The search runs over 15 crystals that contain aluminium. The target Young's modulus is 106.31 GPa, within 8.00 GPa. One candidate at a time gets a PBE calculation in the unnamed plane-wave code.

From earlier calculations, we already know the formation energy of each candidate. Here they are.

```
candidate       structure  formation energy (eV/atom)
AlGaAsP        I2_12_12_1                     -0.4715
Al2Ga2AsP3            R3m                     -0.5014
Al6CoNi3Ru2          Cmmm                     -0.6593
TiAlCu2            P4/mmm                     -0.1870
YScAlBiO6              R3                     -2.6777
ScAlIn2N4            P2/c                     -0.4954
GaAlSb2                Cm                     -0.1561
AlGa2As2N            P3m1                     -0.2299
YAlGaN3                Cm                     -1.0720
Sc2AlBiO6              R3                     -2.6932
GaAlN2             Pmn2_1                     -0.9028
Al3In3SbAs2P3        P31m                     -0.2811
YSc4AlN6               C2                     -1.6283
CaAlGa3O7              P1                     -2.3123
Y2ScAlO6               R3                     -3.2844
```

Earlier results for crystals that contain aluminium show a trend. Those with a higher formation energy mostly have a lower Young's modulus. We use this to guide the choice.

We calculate YAlGaN3 first and get 174.54 GPa. Above target. We go to GaAlSb2, with its higher formation energy of -0.1561 eV/atom, and get 71.28 GPa. Use the last two results for a linear estimate. It gives a formation energy near -0.4668 eV/atom. The best match left is AlGaAsP, at -0.4715 eV/atom, which gives 110.49 GPa. This is close enough to 106.31 GPa. So this crystal is the one we wanted.